Biaxial strain in the (0001) plane as a control on the strain normal to the plane of Ga2TeSe (R3m)

Using SevenNet-0+D3(BJ) in SevenNet, we searched for the biaxial strain in the (0001) plane giving a strain normal to the plane of -0.71 % for Ga2TeSe (R3m), to within 0.10 %. Runs were possible only at -2, -1, +1 and +2 %.

We started at -1 %, which gave 0.73 %.

The result so far was too high. It is known that a crystal that is stretched in a plane usually gets thinner across it, so +1 % was chosen next and gave -0.69 %. This met the target of -0.71 % within the tolerance after two runs in total.